**Matching the minimum direct gap of SiC (P6_3mc) to a goal through the shear strain between [0001] and [1-100]**

Using PBEsol in the unnamed plane-wave code, we look for the shear strain between [0001] and [1-100] that brings the minimum direct gap of SiC (P6_3mc) to 3.191 eV, with a tolerance of 0.005 eV. The available settings are limited to 0, +1.5, +3 and +4.5 %.

Starting at 0 %, the result is 3.244 eV. The first run already used a setting at one end of the range, and its result came out too high. That leaves only the settings on one side, so the next run uses +1.5 %, which gives 3.229 eV. From a straight line through the previous two runs, the estimate is about +5.3 %. The next run is at +4.5 %, as near to it as we can get, giving 3.139 eV. A linear estimate from the last two runs points to about +2.8 %. The nearest setting we can use is +3 %, and it gives 3.191 eV. The result is close enough to the target, so we are done after four runs.